One at a time, 14 crystals of two elements are calculated with PW91 in FLEUR MaX-R8.1 until one has a density of states near the Fermi level of 0.569 states/eV per atom, within 0.030 states/eV per atom. These calculations use structures previously relaxed with r2SCAN.

The candidates and their known mean atomic mass are as follows:

| candidate | mean atomic mass (u) |
|---|---|
| WN (wurtzite) | 99 |
| TaGe (zinc blende) | 127 |
| RhRu2 (C2/c) | 102 |
| MoN (NiAs type) | 55 |
| Li3Al2 (R-3m) | 15 |
| AlP2 (P6/mmm) | 30 |
| Li3Zn2 (R-3m) | 30 |
| TiMo7 (P2/m) | 90 |
| TiGe2 (Fddd) | 64 |
| NbO2 (rutile) | 42 |
| V3B4 (Immm) | 28 |
| Li3In2 (R-3m) | 50 |
| Ru3Mo2 (P-3m1) | 99 |
| YAl2 (cubic Laves) | 48 |

Earlier results for crystals of two elements show that those with a higher mean atomic mass mostly have a higher density of states near the Fermi level. This guides the choice.

1. Calculated first, AlP2 gives 0.392 states/eV per atom.
2. That is too low, so a crystal with a higher mean atomic mass comes next: MoN, with 55 u. It gives 0.481 states/eV per atom.
3. A linear estimate from the last two results points to a mean atomic mass of about 80 u. The nearest remaining candidate is TiMo7, at 90 u, which gives 0.554 states/eV per atom.

The search therefore ends here with the crystal sought.